Looking through crystals that contain mercury for the maximum zone-centre phonon frequency without LO shift we are after

Among 13 crystals that contain mercury, which one has a maximum zone-centre phonon frequency without LO shift close to 199.4 cm⁻¹? We accept anything within 7.0 cm⁻¹. Each run is a PBEsol calculation in VASP 6.6.1.

One thing is known in advance: the mean atomic mass. This table gives it for each candidate.

| candidate | structure | mean atomic mass (u) |
|---|---|---|
| CdHg4S5 | Imm2 | 107.5 |
| Cd3HgTe2S2 | P3m1 | 107.1 |
| Na4HgSb2 | R-3m | 76.6 |
| ZnHg2Se3 | P3m1 | 117.2 |
| HgPbS2 | P4/mmm | 118.0 |
| HgPbSe2 | P4/mmm | 141.4 |
| Cd4HgTe5 | Imm2 | 128.8 |
| Hg4TeSeS2 | P3m1 | 134.1 |
| Hg2IBr | I4mm | 152.0 |
| K2HgF4 | I4/mmm | 50.7 |
| HgPb3Te3S | Pmm2 | 154.6 |
| CdHg2S3 | Imm2 | 101.6 |
| Rb4HgP2 | R-3m | 86.3 |

Here is a rule of thumb for crystals that contain mercury. When the mean atomic mass is higher, the maximum zone-centre phonon frequency without LO shift is mostly lower. Earlier results support this, and we use it to choose.

1. Take ZnHg2Se3 first. It gives 212.6 cm⁻¹.
2. The value is above the target. Next comes a crystal with a higher mean atomic mass: HgPbS2, at 118.0 u. Its result is 195.3 cm⁻¹.

That result falls inside the tolerance. The search ends here with this crystal, after two runs.